One at a time, 10 crystals that contain cadmium are calculated with r2SCAN in VASP until one has an effective hole mass of 0.464 mₑ, within 0.040 mₑ. Before these calculations, all structures had been relaxed with PBEsol. The table lists the band gap of each candidate from earlier calculations.

| candidate | band gap (eV) |
|---|---|
| CdPbSe2 (R-3m) | 0.652 |
| CdFe2O4 (I4_1/amd) | 0.841 |
| MgZnCd2Se4 (Pm) | 1.708 |
| CdCN2 (I-42d) | 2.868 |
| BaCdSbF (P4/nmm) | 0.551 |
| Cd2HgSe2S (Imm2) | 0.584 |
| Li2CdSiO4 (C2/m) | 2.875 |
| Zn2In2CdO6 (R3m) | 0.709 |
| Mg2ZnCdTe4 (Cm) | 1.982 |
| CdPbTeSO6 (Pm) | 2.695 |

The choice is guided by earlier results for crystals that contain cadmium: where the band gap is larger, the effective hole mass is mostly larger as well.

First comes Zn2In2CdO6, which gives 0.803 mₑ. The value is too high, so Cd2HgSe2S is tried next for its smaller band gap of 0.584 eV. It gives 0.167 mₑ. The value is too low, so CdPbSe2 is tried next for its larger band gap of 0.652 eV. It gives 0.470 mₑ. The search therefore ends here with the crystal sought.